At which biaxial strain in the (0001) plane does the volume per atom of ZnHgS2 (P3m1) reach 22.652 Å³, within 0.040 Å³? Stillinger-Weber calculations in LAMMPS answer this. Calculations are available only at -1.6, -0.8, 0, +0.8 and +1.6 %.

A first calculation at -0.8 % yields 22.138 Å³.

The last result is too low. As stretching a crystal usually gives it more volume, the next candidate is +0.8 %, whose run gives 22.500 Å³.

A linear estimate through the last two points gives about +1.47 %, so the next run is at +1.6 %. It yields 22.678 Å³.

This satisfies the tolerance. No more settings are tried.